## Finding the biaxial strain in the (10-10) plane that gives Lu3CuTe2S3 (P-62m) a set volume per atom

The volume per atom of Lu3CuTe2S3 (P-62m) depends on the biaxial strain in the (10-10) plane. We look for the setting that gives 36.38 Å³, within 0.07 Å³. Each run uses MACE-MPA-0 in MACE 0.3.16. We restrict the search to the settings we can compute, which are -3, -1.5, 0, +1.5 and +3 %.

At −1.5 % the calculation gives 35.80 Å³. Here stretching a crystal usually gives it more volume. Our result is too low, so +1.5 % is the sensible next step. It yields 36.43 Å³. This is close enough. We end the search here. The runs bracket the target. Interpolation places exactly 36.38 Å³ near +1.26 %.